Question: at which biaxial strain in the (0001) plane does the band gap of Sc2GaIn2N5 (R3m) reach 0.91 eV, within 0.01 eV? We answer this with LDA calculations in SIESTA 5.4.2. The crystal structures were relaxed beforehand with PBEsol. The list of possible settings is fixed: -1, -0.5, 0, +0.5 and +1 %. Runs at other settings are not possible.

The search begins at 0 %, with a result of 0.88 eV. The value is below the target. To find the direction, a second run is made at -0.5 %. The result is 0.84 eV. From a linear estimate, the target lies at about +0.38 %. We pick +0.5 %, the nearest available setting, and get 0.91 eV. This matches 0.91 eV within the tolerance. No further runs are needed.